Finding the biaxial strain in the (001) plane that gives MnS2 (Pnnm) the wanted volume per atom

The question here is at which biaxial strain in the (001) plane the volume per atom of MnS2 (Pnnm) reaches 14.5 Å³, within 0.1 Å³. Calculations with PBE in VASP 6.6.1 are used to answer it. Runs are possible at 0, +1.5, +3 and +4.5 % and at no other setting.

Starting at 0 %, the calculation gives 14.2 Å³. The value so far is too low. Since stretching a crystal usually gives it more volume, the next run moves to +1.5 %, which gives 14.5 Å³. That result is close enough to 14.5 Å³, and the search stops.